Problem: which of 12 crystals of three elements has a volume per atom of 24.7 Å³, within 0.8 Å³? The volume per atom is calculated for one candidate at a time with optPBE-vdW in VASP.

Already available for each candidate is its mean atomic mass, as listed here.

| candidate | mean atomic mass (u) |
|---|---|
| ScAlN2 (Cmmm) | 24.99 |
| SrCa2Te3 (Immm) | 91.76 |
| Sn3SeS5 (R3) | 66.16 |
| Ti4C3O (Cmmm) | 30.44 |
| SrCuO2 (P4/mmm) | 45.79 |
| BaSiO3 (cubic perovskite) | 42.68 |
| MgZnTe2 (P3m1) | 86.22 |
| HfTiSe4 (P2/m) | 90.37 |
| Sn2PbS3 (P-3m1) | 90.13 |
| LaCO (C2/m) | 55.64 |
| CuScO2 (R-3m) | 35.12 |
| Sn3Te2Se (P-3m1) | 115.05 |

Since earlier results for crystals of three elements show that a higher mean atomic mass mostly comes with a larger volume per atom, the mean atomic mass serves as a guide.

Starting with BaSiO3, the calculation gives a volume per atom of 11.2 Å³. Too low, then. Next is MgZnTe2, whose mean atomic mass of 86.22 u is higher, and it yields 32.3 Å³. The last two results, joined by a straight line, point to a mean atomic mass of about 70.54 u. Nearest among those left is Sn3SeS5 (66.16 u), which yields 24.9 Å³. That result matches the target of 24.7 Å³, and the search stops after three runs.